## On the biaxial strain in its plane required for a given electron affinity of BiSbSe3 (single layer)

The question considered here is which biaxial strain in its plane gives BiSbSe3 (single layer) an electron affinity of 5.19 eV, to within 0.02 eV. It is answered with PBE calculations carried out in GPAW. The set of settings at which calculations were possible is limited to 0, +1, +2 and +3 %.

A first run is made at 0 %, giving 5.05 eV.

A value that is too low at an extreme setting leaves only one direction open. Accordingly, +2 % was examined next, and it gave 5.31 eV.

The last two results, joined by a straight line, indicate a setting of about +1.1 %. The next run uses the closest available value, +1 %, and gives 5.18 eV.

The search is thus complete after three runs: +1 % gives 5.18 eV, which is within the tolerance.